### Search for a target density of states near the Fermi level in a set of crystals of space group I4mm

The aim is to find, among 11 crystals of space group I4mm, a crystal whose density of states near the Fermi level is 0.327 states/eV per atom to within 0.010 states/eV per atom. Candidates are calculated one after another using LDA (VWN) in FLEUR. Prior to these calculations, all structures were relaxed using PBEsol.

For all candidates, the mean atomic mass is available in advance, as follows.

| candidate | mean atomic mass (u) |
|---|---|
| MoSiGe | 65.6 |
| TaSiGe | 93.9 |
| Hf2TiNb2C5 | 65.1 |
| AgAuSn | 141.2 |
| In4Bi3Sb | 151.0 |
| SnP | 74.8 |
| AlNiCu | 49.7 |
| WSiGe | 94.9 |
| SnAs | 96.8 |
| Hf2TiCN2 | 74.1 |
| VSiGe | 50.6 |

For crystals of space group I4mm, previous results indicate that the density of states near the Fermi level is mostly lower where the mean atomic mass is higher. The choice of candidates is guided accordingly.

AgAuSn is calculated first. Its density of states near the Fermi level is 0.265 states/eV per atom. The result is too low, so a crystal with a lower mean atomic mass is taken next: SnAs, with a mean atomic mass of 96.8 u. It gives 0.273 states/eV per atom. Since the value falls short of the target, the next candidate has a lower mean atomic mass. This is Hf2TiCN2 (74.1 u), which yields 0.320 states/eV per atom. With this result inside the tolerance, the crystal is identified and the search stops.